# Adjusting biaxial strain in its plane to reach a target film height in Bi3SbTe6 (single layer)

Target for this search: a film height of 7.30 Å for Bi3SbTe6 (single layer), within 0.01 Å, set by choosing the biaxial strain in its plane. The runs are done with PET-OMat-S in UPET. We can run the calculations at 0, +0.5, +1 and +2 %, and at no other settings.

Starting at 0 %, the calculation gives 7.47 Å. Starting from an end setting gave a result that is too high. The search therefore proceeds in the one direction left open, to +0.5 %, where the result is 7.43 Å. Next, +2 % is chosen as the setting nearest to +2.12 %, where a straight line through the last two runs meets the target. It gives 7.30 Å. That is close enough to 7.30 Å, and the search stops after three runs.